For Zn2Si (antifluorite), the biaxial strain in the (001) plane giving a mean nearest-neighbour distance of 2.5416 Å (within 0.0020 Å) is determined by HSE06 calculations in the unnamed code. Runs can be made at -2, -1, 0, +1 and +2 % and at no other settings.

Starting at 0 %, the result is 2.5584 Å.

As the value is too high and stretching a crystal usually moves its atoms apart, the next run uses −2 %. The result is 2.5405 Å.

The result meets the target of 2.5416 Å within tolerance, so the search stops here, after two runs.

Exactly 2.5416 Å corresponds, by interpolation, to about −1.88 %.